Calculations with PBEsol in SIESTA are used to identify which of 13 crystals that contain cadmium reaches a band gap of 1.31 eV, within 0.06 eV. The candidates are treated one at a time.

For each candidate, the formation energy is already known from previous calculations:

| candidate | structure | formation energy (eV/atom) |
|---|---|---|
| ZnCd6Hg3Te8Se2 | C2 | −0.261 |
| ZnCdW2O8 | P2 | −2.102 |
| MnCdSeS | R3m | −0.483 |
| AlCdCuHgSe4 | I-4 | −0.495 |
| MgCdHg2Te4 | Pmm2 | −0.351 |
| Ti4CdP4S | I4/mmm | −0.671 |
| CdZnS2 | P6_3mc | −0.671 |
| Mg3Zn2CdSe6 | P3m1 | −0.894 |
| Cd3Pt3Sn2 | Pm | −0.304 |
| CaCdAg4I2N2 | I4/mmm | −0.144 |
| ZnCdSe2 | P6_3mc | −0.550 |
| BaCd2As2 | P-3m1 | −0.688 |
| CdPb | WC type | 0.089 |

Earlier results for crystals that contain cadmium show that those with a higher formation energy mostly have a smaller band gap, and this guides the choice among the candidates. The first candidate is Cd3Pt3Sn2, whose band gap comes out as 0.00 eV. Too low, then. Moving to a lower formation energy leads to BaCd2As2 (−0.688 eV/atom), for which the calculation returns 0.32 eV. The target should lie near a formation energy of −1.876 eV/atom, by a straight line through the last two results. ZnCdW2O8 has −2.102 eV/atom, the nearest value left. The calculation gives 2.86 eV. Since the value is too high, the next candidate should have a higher formation energy. Mg3Zn2CdSe6, with −0.894 eV/atom, gives 1.32 eV. The result identifies this crystal as the one sought, which concludes the search.